## Which of the crystals that contain germanium has the wanted formation energy

Goal: among 15 crystals that contain germanium, find one whose formation energy is −2.2293 eV/atom within 0.1000 eV/atom. Calculations use MACE-MPA-0 in MACE 0.3.16, one crystal at a time.

Earlier calculations give the volume per atom of each candidate. They are listed below.

| candidate | structure | volume per atom (Å³) |
|---|---|---|
| TiGe | zinc blende | 25.8 |
| HfTiGe2O6 | Pmm2 | 13.6 |
| RuGe | P6_3/mmc | 18.6 |
| BeGeP2 | R3m | 17.7 |
| SiGeO4 | P-42_1m | 8.9 |
| Ge4Se5S3 | C2 | 27.3 |
| Rb3AuGe4 | Pmmn | 34.0 |
| Zr3CoPd2Ge3 | Amm2 | 16.7 |
| Si13Ge | R3m | 20.6 |
| Si4Ge7Sn | Cm | 23.3 |
| Co4Si3Ge | R3 | 11.1 |
| Ni5Ge3 | Cmmm | 12.2 |
| Lu2Ge2O7 | Fd-3m | 11.0 |
| Hf3SiGe2O12 | P2 | 19.3 |
| Si2GeSnO8 | Cmmm | 9.5 |

Earlier results show a trend for crystals that contain germanium. A larger volume per atom usually comes with a higher formation energy. We choose candidates with this in mind.

The search begins with RuGe. The result is 0.1986 eV/atom. Too high. Next is SiGeO4, whose volume per atom is smaller, at 8.9 Å³. The result is −2.2737 eV/atom. That is the crystal we were after. The search ends.